Which of 12 crystals of space group P3m1 has a mean nearest-neighbour distance of 2.58 Å, within 0.03 Å? The mean nearest-neighbour distance is calculated for one candidate at a time, with PBE in Quantum ESPRESSO.

Below, the mean atomic mass, already known for every candidate, is listed.

| candidate | mean atomic mass (u) |
|---|---|
| YGa5N6 | 43.46 |
| Si6GeSn5 | 69.56 |
| CsNaNbSe2 | 81.35 |
| ZnCd2PbSe4 | 101.66 |
| ZnPb2SeS2 | 103.81 |
| La2YScO6 | 50.77 |
| AlIn2As3 | 80.23 |
| GeSiC2 | 31.18 |
| NbMo2CN2 | 54.14 |
| Si3Ge4C | 48.35 |
| NbMoCN | 53.72 |
| MnCoTeSe | 80.11 |

In the earlier results for crystals of space group P3m1, the mean nearest-neighbour distance was mostly larger for crystals whose mean atomic mass is higher. This trend guided the order in which candidates were examined.

First, YGa5N6 is calculated, giving a mean nearest-neighbour distance of 1.99 Å.

With the result too low, CsNaNbSe2 is taken next, as its mean atomic mass of 81.35 u is higher. It gives 2.87 Å.

A straight line through the last two results puts the target at a mean atomic mass of about 68.86 u. Of the remaining candidates, Si6GeSn5 comes closest with 69.56 u, and it gives 2.50 Å.

The straight line through the two latest results indicates a mean atomic mass of about 72.11 u. Among those left, MnCoTeSe, at 80.11 u, is nearest. It yields 2.59 Å.

The target 2.58 Å is thereby met, so this crystal was taken as the one looked for.